Density across crystals of space group P2/m that contain niobium: locating a wanted value

We look for a crystal among 11 crystals of space group P2/m that contain niobium with a density of 8.0 g/cm³, to within 0.2 g/cm³. Each candidate is calculated separately, using MACE-MPA-0 in MACE 0.3.16.

The table below lists the mean atomic mass of each candidate, which is already known.

| candidate | mean atomic mass (u) |
|---|---|
| TaNb2VO8 | 45.47 |
| Nb2VRe | 105.74 |
| Hf6NbVN8 | 82.93 |
| TiTa2NbN4 | 69.84 |
| ZrHfNb2Se8 | 90.61 |
| TiNbNi2Si4 | 46.31 |
| Ti3Nb2Ru5 | 83.48 |
| ZrNb3 | 92.49 |
| NbWMo2 | 117.16 |
| NaLiNb2N4 | 33.97 |
| ZrNb2Mo3C6 | 53.08 |

For crystals of space group P2/m that contain niobium, earlier results suggest that the density is mostly higher when the mean atomic mass is higher. The choice of candidates follows this trend.

For the first candidate, Nb2VRe, the calculation gives 10.9 g/cm³. The result is above the target. We move to a crystal with a lower mean atomic mass, Hf6NbVN8 at 82.93 u, and obtain 12.2 g/cm³. The result for Hf6NbVN8 does not follow the rule of thumb and moves away from the target. We keep in mind that the mean atomic mass is not the only factor and go on. Since the value is too high, we pick TaNb2VO8, whose mean atomic mass is lower at 45.47 u. The calculation gives 6.2 g/cm³. A linear estimate based on the last two results points to a mean atomic mass of about 56.71 u. The nearest candidate still available is ZrNb2Mo3C6, with 53.08 u. It gives 7.9 g/cm³. Its result is within the tolerance, so the search stops here with this crystal as the answer.